Screening crystals of space group P3m1 for a target isotopically pure lattice thermal conductivity at 300 K

The question here is which of 13 crystals of space group P3m1 has an isotopically pure lattice thermal conductivity at 300 K of 21.48 W/(m K), to within 3.00 W/(m K). I calculated the isotopically pure lattice thermal conductivity at 300 K of the candidates one after another with PBEsol, using GPAW. The following table gives the previously calculated Debye temperature for each candidate.

\begin{tabular}{lr}
\hline
candidate & elastic Debye temperature (K) \\
\hline
Al2InAs3 & 318.0 \\
ZnCdSeS & 239.4 \\
Zn2TeS & 266.8 \\
TiSi2C3 & 719.6 \\
ZrGeC2 & 434.1 \\
MgGeN2 & 587.2 \\
ZrSiC2 & 487.1 \\
AlGaBAs3 & 397.4 \\
AlInAsP & 323.5 \\
InAlN2 & 516.2 \\
ZnBeS2 & 465.9 \\
Al3As2P & 419.0 \\
Al2AsP & 434.0 \\
\hline
\end{tabular}

For crystals of space group P3m1, previous results indicate that the isotopically pure lattice thermal conductivity at 300 K is mostly higher when the Debye temperature is higher. This guided my selection.

My first calculation was for ZnBeS2, giving 34.29 W/(m K). The result lies above the target, which calls for a lower Debye temperature. I took Al3As2P, at 419.0 K, and its calculation gave 47.39 W/(m K). The calculation for Al3As2P departs from the rule of thumb, moving away from the target. Other factors besides the Debye temperature evidently play a role. I proceeded with the search. Since the result is above the target, the next candidate was Al2InAs3, with a lower Debye temperature of 318.0 K. This gave 20.41 W/(m K). The crystal thus meets the criterion, and the search was complete after three runs.